## Screening of crystals that contain titanium by minimum direct gap

To find which of 14 crystals that contain titanium has a minimum direct gap of 0.447 eV within 0.080 eV, calculations with PBE+D3(BJ) in GPAW were carried out candidate by candidate. Values of the mean nearest-neighbour distance, obtained in earlier calculations, are available for all candidates and are listed below.

```
candidate    structure  mean nearest-neighbour distance (Å)
TiSnN2Cl2         Pmm2                                 2.20
TiPbI6              R3                                 2.81
TiPbCl6             R3                                 2.42
TiBr2F2           Cmmm                                 2.13
Hf3TiS8          P-3m1                                 2.48
Zr3TiSe8          Pmm2                                 2.56
TiO2         CdI2 type                                 1.97
ZrHf2Ti2S10         C2                                 2.46
ZrTiSeS5            Pm                                 2.34
TiSb2H2O6        P-3m1                                 1.81
TiCl4             P2/c                                 2.26
ZrHfTiS6          P3m1                                 2.51
TiCdCl2O2         Pmm2                                 2.16
ZrTiN2Cl2         Pmm2                                 2.21
```

For crystals that contain titanium, earlier results indicate that the minimum direct gap is mostly smaller where the mean nearest-neighbour distance is larger. This was taken into account when the candidates were chosen. The calculation for TiSnN2Cl2, taken first, gave 1.456 eV. This result is too high, so a candidate with a larger mean nearest-neighbour distance was taken next: ZrHfTiS6, with a mean nearest-neighbour distance of 2.51 Å. It gave 0.354 eV. Drawing a straight line through the last two results gives a mean nearest-neighbour distance of about 2.48 Å. Calculation of Hf3TiS8, the nearest remaining candidate at 2.48 Å, yielded 0.483 eV. The result matches the target of 0.447 eV, and the search among the crystals was ended.